### Shear modulus across crystals that contain aluminium and the search for a target value

We want to find, among 10 crystals that contain aluminium, one with a shear modulus of 79.6 GPa, give or take 4.0 GPa. I calculate the shear modulus with PET-OMat-S in UPET for one candidate after the other. The table below lists the formation energy for each candidate, taken from earlier calculations.

| candidate | structure | formation energy (eV/atom) |
|---|---|---|
| GaAlP2 | P-4m2 | −0.525 |
| Al2In3SbAs4 | R3m | −0.240 |
| YAlN2 | R-3m | −1.300 |
| Al3CoPt4 | P3m1 | −0.555 |
| ZrAl2W3C2 | P3m1 | −0.208 |
| ZrHfAlN3 | P3m1 | −1.524 |
| YScAlN3 | Pmmm | −1.459 |
| MnAl4HgSe8 | F-43m | −0.680 |
| AlAgTe2 | P-4m2 | −0.344 |
| Al4InSb5 | Cm | −0.134 |

Earlier results for crystals that contain aluminium show that those with a higher formation energy mostly have a lower shear modulus, so I used that to guide the choice.

The first calculation, for YScAlN3, gave 115.2 GPa.

Too high, so the search moved to a higher formation energy. The next candidate, YAlN2 with −1.300 eV/atom, gave 80.3 GPa.

That matches the target of 79.6 GPa within the tolerance, so this is the crystal I was looking for. It took two runs to find it.